This search finds the pressure that brings the minimum optical phonon frequency of Li2TaNbO6 (R3) to 147.58 cm⁻¹, with a tolerance of 0.60 cm⁻¹. All runs were done with PBEsol in VASP. Only the settings 0, 2, 4, 6 and 8 GPa can be used here, so any value in between has to be judged from these runs.

We start at 0 GPa. This gives 144.35 cm⁻¹. Starting from an extreme setting, the first result was too low. Settings on that side are exhausted by definition, so we move inward to 2 GPa. The result there is 147.69 cm⁻¹. This is acceptably close to the target of 147.58 cm⁻¹, so the search is complete.